**Finding the pressure that gives Ni4SiGe (P-6m2) a chosen mean nearest-neighbour distance**

Problem: find the pressure for which the calculated mean nearest-neighbour distance of Ni4SiGe (P-6m2) lies within 0.0020 Å of 2.3104 Å. Method: PBE, in the unnamed code. Only the following settings are available for runs: 0, 3, 6, 9 and 12 GPa.

The first run, at 0 GPa, gives 2.3537 Å. The value so far is too high. Since pressure usually brings the atoms closer together, the next setting should be 6 GPa. The run at 6 GPa gives 2.3314 Å. A straight line through the last two runs reaches the target at about 11.7 GPa. The nearest available setting is 12 GPa, which gives 2.3118 Å. This result is close enough to the target of 2.3104 Å, and we stop here after three runs.